### Searching crystals of space group P4/mmm for a target density

We want a crystal with a density of 21.30 g/cm³, give or take 0.40 g/cm³, from a set of 12 crystals of space group P4/mmm. Each candidate gets its own PW91 calculation in VASP. For guidance, here is the known mean atomic mass of each candidate.

| candidate | mean atomic mass (u) |
|---|---|
| GaInP2 | 61.6 |
| GaInBi2 | 150.6 |
| MnAl2Co | 42.0 |
| TaRu | 141.0 |
| BeNiCu2 | 48.7 |
| PtIr | 193.7 |
| Ti3W | 81.9 |
| NaBi | 116.0 |
| AlCo2Mo | 60.2 |
| Sr2TiNbSe6 | 79.0 |
| BaCaHf2O6 | 63.0 |
| ZnAgPt2 | 140.9 |

Among crystals of space group P4/mmm, a higher mean atomic mass has mostly gone with a higher density in earlier results. That guides the choice here.

The search opens with AlCo2Mo, whose density is 7.93 g/cm³. That is below the target. A crystal with a higher mean atomic mass should help, so GaInBi2 (150.6 u) is next, giving 8.89 g/cm³. The last result sits below the target. Next comes PtIr, with its higher mean atomic mass of 193.7 u, and it gives 21.16 g/cm³. This is the one. No further candidates are needed.